For Zn4TeSe2S (P-42m), which share of Zn replaced by Cd gives a longitudinal speed of sound of 4.40 km/s within 0.03 km/s? Calculations with Stillinger-Weber in LAMMPS decide. Runs can be made only at 25, 50, 75 and 100 %.

Starting at 100 %: 4.04 km/s.
The starting setting was at one end of the range, and it fell short. Hence only settings on the opposite side are left, and 50 % is tried next, giving 4.38 km/s.
The result lies within the tolerance around the target 4.40 km/s. The search stops after two runs.